Which of 8 crystals with the cubic perovskite structure has a refractive index of 2.62, within 0.03? To answer this, candidates are calculated one after another with PBEsol in Quantum ESPRESSO. The calculations used crystal structures that had been relaxed beforehand with PBE.

Values of band gap from earlier calculations are collected for all candidates in the following table.

| candidate | band gap (eV) |
|---|---|
| BaZrO3 | 3.1 |
| CaZrO3 | 3.2 |
| PbZrO3 | 2.3 |
| SrZrO3 | 3.2 |
| SrSnO3 | 0.9 |
| CsCaBr3 | 4.2 |
| BaTiO3 | 1.7 |
| CsCaCl3 | 5.1 |

The next candidate was chosen using a trend from earlier results for crystals with the cubic perovskite structure: a larger band gap mostly goes with a lower refractive index.

We start with CaZrO3, which gives a refractive index of 2.17.

The value lies below the target. The next candidate, BaTiO3, has a smaller band gap of 1.7 eV and gives 2.60.

This crystal meets the target within the tolerance, which ended the search after two runs.